### Screening point defects in crystals that contain scandium by defect formation energy

This search goes through 10 point defects in crystals that contain scandium to find one with a defect formation energy of 1.238 eV, within 0.200 eV. Candidates are calculated one by one with PBE, using CP2K. The following table gives the maximum shift of a host atom of the candidates, taken from earlier calculations.

| candidate | crystal structure | defect | max. shift of a host atom (Å) |
|---|---|---|---|
| ScAlGa2N4 | P-42m | Al-on-Ga antisite, cell of 32 atoms | 0.066 |
| ScAl2InN4 | P2/m | N vacancy (next to 3 Al, 1 In and 2 Sc), cell of 31 atoms | 0.322 |
| ScTe | P6_3/mmc | Te vacancy (site 2 of 2), cell of 31 atoms | 0.296 |
| ScAlSb2 | R3m | Al vacancy, cell of 27 atoms | 0.586 |
| ScAl2 | cubic Laves | Al vacancy, cell of 23 atoms | 0.109 |
| Cs2KScCl6 | Fm-3m | K-on-Cs antisite, cell of 30 atoms | 0.041 |
| LaY2ScO6 | R3 | Sc-on-Y antisite (site 2 of 2), cell of 40 atoms | 0.134 |
| Sc3Al4GaN8 | R-3m | N vacancy (next to 3 Al and 3 Sc), cell of 31 atoms | 0.074 |
| Sc4SnO8 | C2/m | O vacancy (next to 1 Sc and 2 Sn), cell of 25 atoms | 0.331 |
| Sc2AlGaN4 | P4/mmm | Al-on-Sc antisite, cell of 32 atoms | 0.145 |

Earlier results for point defects in crystals that contain scandium show that those with a larger maximum shift of a host atom mostly have a higher defect formation energy. This rule guides the choice of the next candidate.

We start with the Te vacancy in ScTe, which gives 3.584 eV. To lower the result, we choose a smaller maximum shift of a host atom. The candidate the Al vacancy in ScAl2 (0.109 Å) gives 1.132 eV. This matches the target of 1.238 eV within the tolerance, so this crystal is the one we are looking for.